# Screening crystals that contain lead for a target Debye temperature

Among 10 crystals that contain lead, the aim is a Debye temperature of 347 K (tolerance 7 K). Candidates are calculated one by one using PBEsol in VASP 6.6.1.

For each candidate, the mean nearest-neighbour distance is known from earlier calculations and is listed below.

```
candidate   structure  mean nearest-neighbour distance (Å)
Sc3PbS4         Pm-3m                               2.6855
Mg3PbSe4        Pm-3m                               2.8377
Ba3PbTe4        Pm-3m                               3.4190
Ca3Pb      Cu3Au type                               3.5318
Ti2SnPbO6        I4mm                               1.9686
PbO2             Pa-3                               2.1961
CaPbSe2          R-3m                               2.9787
PbSbS2Br         C2/m                               2.7192
CdPb           P4/mmm                               3.2918
SrPbF4           R-3m                               2.5065
```

Guided by earlier results for crystals that contain lead, in which the Debye temperature is mostly lower where the mean nearest-neighbour distance is larger, the search proceeds accordingly.

We start with CaPbSe2, which gives 243 K. Since the value lies below the target, we choose SrPbF4, a crystal with a smaller mean nearest-neighbour distance (2.5065 Å). It returns 282 K. This is too low, so a crystal with a smaller mean nearest-neighbour distance follows: PbO2, with 2.1961 Å. It gives 342 K. The search concludes with this crystal, which matches the target.